# Search over biaxial strain in the (001) plane for a target Fermi velocity of FeNi (P4/mmm)

Task: find the biaxial strain in the (001) plane at which FeNi (P4/mmm) has a Fermi velocity of 4.38 ×10⁵ m/s ± 0.03 ×10⁵ m/s, using PBE in GPAW. Geometries come from an earlier relaxation with PBEsol. Only -4.5, -3, -1.5 and 0 % are available as settings for the runs.

Starting point: 0 %, giving 4.61 ×10⁵ m/s. The first run used an end setting of the range and its result was too high, so only settings on one side remain. The next is -3 %, which gives 4.38 ×10⁵ m/s. That meets the target 4.38 ×10⁵ m/s within the tolerance. Search complete after two runs.